I want the biaxial strain in the (100) plane at which HfSiCO6 (P1) has a minimum direct gap of 5.163 eV, to within 0.009 eV. To find it, I run SCAN calculations in VASP. The geometries come from a prior relaxation with PBEsol. Runs are only possible at 0, +1, +2 and +3 %.

The first run, at 0 %, gives 5.265 eV.

Starting from the extreme setting gave a value that is too high, so I move inward to +2 %. The result is 5.144 eV.

The target lies between the results at 0 % and +2 %, so I try +1 %, which lies between them. It gives 5.191 eV.

Since +1 % and +2 % are adjacent settings whose results straddle the target of 5.163 eV, and both fall outside the tolerance, no setting succeeds. I report +2 % as the closest, with 5.144 eV, and an interpolated estimate of about +1.6 %.